Finding the pressure that gives GaAlN2 (Pmn2_1) the wanted minimum direct gap

Goal: find the pressure at which GaAlN2 (Pmn2_1) has a minimum direct gap of 2.86 eV, give or take 0.01 eV. Method: PBE in CP2K. The runs are limited to the following settings: 0, 2, 4 and 6 GPa.

Starting point 6 GPa, result 2.93 eV. First run: an extreme setting, and the value is too high. There is nothing further out in that direction, so the search moves the other way. 2 GPa gives 2.78 eV.

A linear estimate gives about 4.1 GPa. The closest available setting is 4 GPa, with 2.86 eV. Good enough. The search ends here, after three runs in total.

Here are all the runs described above, in the order they were made.

```
pressure (GPa)  minimum direct gap (eV)
6                                  2.93
2                                  2.78
4                                  2.86
```